The aim is to determine the pressure at which the change in volume per atom of Pb3SeS2 (Immm) reaches −3.23 % to within 0.40 %. The question is addressed through calculations with PBEsol in VASP. Runs were possible at 2, 4, 6 and 8 GPa only, and the discussion below is confined to these settings.

As a starting point, the calculation at 8 GPa gives −10.55 %.
With the initial run placed at the end of the range and its result lying below the target, every remaining candidate setting lies on a single side. Of these, 4 GPa is taken next, and it gives −6.10 %.
Drawing a straight line through the two most recent results, the target would be met at approximately 1.4 GPa. The calculation is therefore made at 2 GPa, the nearest available setting, and gives −3.18 %.
As this value is within the tolerance of the target, the search is concluded, having required three runs in total.

The entries below correspond to the runs just described and are given in the order of execution.

| pressure (GPa) | change in volume (%) |
|---|---|
| 8 | −10.55 |
| 4 | −6.10 |
| 2 | −3.18 |